## Crystals that contain antimony: selection by transverse speed of sound

Which of 15 crystals that contain antimony has a transverse speed of sound of 2.317 km/s, within 0.050 km/s? The transverse speed of sound is calculated with PET-OMat-S in UPET, one candidate at a time.

Each candidate's mean atomic mass is known beforehand and given in the table.

| candidate | structure | mean atomic mass (u) |
|---|---|---|
| Al2Ga2SbAs2P | P2 | 62 |
| Cs3KAg2Sb2 | Pm | 112 |
| Al2Ga5InSb2P6 | Fmm2 | 59 |
| AlGa5Sb3P3 | R3 | 69 |
| ZnGeSb2 | I-42d | 95 |
| Al2SbAs | C222 | 63 |
| MnNiSb6 | C2/m | 106 |
| AlGaInSb3 | P3m1 | 96 |
| AlGa2SbAs2 | Cm | 73 |
| Ba2TaSbO6 | P4/mmm | 67 |
| LiSbSe2 | Cmme | 72 |
| AlIn2Sb3 | Imm2 | 104 |
| ZnAlSbTe | R3m | 85 |
| Al4Sb2AsP | Fmm2 | 57 |
| In8CdHgSb8Se2 | Cm | 118 |

For crystals that contain antimony, previous results indicate that the transverse speed of sound is mostly lower where the mean atomic mass is higher. Candidates are chosen accordingly.

For the first candidate, Al2Ga2SbAs2P, the transverse speed of sound is found to be 2.972 km/s.

The result exceeds the target, so the search turns to a higher mean atomic mass. With ZnAlSbTe, whose mean atomic mass is 85 u, the value is 2.321 km/s.

This crystal fulfils the requirement. No further candidates are examined.